### Search for a target formation energy among crystals that contain hafnium

The question is which of 15 crystals that contain hafnium has a formation energy of -1.8988 eV/atom, within 0.0900 eV/atom. The formation energy is calculated with PBEsol in VASP, one candidate at a time. Values of the mean nearest-neighbour distance from earlier calculations are available for all candidates and are given in the table.

| candidate | mean nearest-neighbour distance (Å) |
|---|---|
| HfRuPb2O6 (I4/m) | 2.12 |
| Zr2HfTiSe8 (Amm2) | 2.55 |
| HfNb5CN5 (P3m1) | 2.19 |
| ZrHf2WN4 (P-3m1) | 2.24 |
| HfTi2VSi4 (Pmm2) | 2.56 |
| Ca4ZrHf3Te12 (P-1) | 2.90 |
| Hf2TiNiSi8 (Pm) | 2.44 |
| HfTaNbN3 (P2_1/m) | 2.17 |
| Zr2HfSiN4 (Pmm2) | 2.11 |
| Hf2S (P6_3/mmc) | 2.59 |
| Zr3Hf3N4O6 (Cm) | 2.07 |
| ZrHf4Ti3O4 (Cm) | 2.18 |
| Zr2HfV2N5 (R-3m) | 2.16 |
| MgHfO3 (P4mm) | 2.01 |
| HfGaN2F (P-6m2) | 1.97 |

For crystals that contain hafnium, earlier calculations indicate that the formation energy is mostly higher where the mean nearest-neighbour distance is larger. The search made use of this. The initial candidate, MgHfO3, has a calculated formation energy of -2.9634 eV/atom. The result lies below the target, and the search moves to a larger mean nearest-neighbour distance. For Hf2TiNiSi8 (2.44 Å) the calculation yields -0.4924 eV/atom. From the last two results, a linear estimate points to a mean nearest-neighbour distance of about 2.20 Å. Among the crystals not yet calculated, HfNb5CN5 lies nearest, at 2.19 Å, and gives -1.2590 eV/atom. Too high a value calls for a smaller mean nearest-neighbour distance, so Zr3Hf3N4O6, with 2.07 Å, follows and gives -2.8175 eV/atom. Too low a value calls for a larger mean nearest-neighbour distance, so ZrHf4Ti3O4, with 2.18 Å, follows and gives -1.8445 eV/atom. After five runs, ZrHf4Ti3O4 gives -1.8445 eV/atom, which satisfies the target.